Take HfSi3O8 (P2). We change its biaxial strain in the (001) plane until the in-plane stress is 3.835 GPa, within 0.800 GPa. The calculations are PBE, done in VASP 6.6.1. The catch is that runs exist for -1.5, -0.75, +0.75 and +1.5 % and for nothing in between.

At −1.5 %, the first run gives −8.133 GPa. Right now we are too low. From physics, more stretching needs more tensile stress. So the next run should use +0.75 %. That run gives 3.672 GPa. This meets the target 3.835 GPa within the tolerance. No more runs are needed.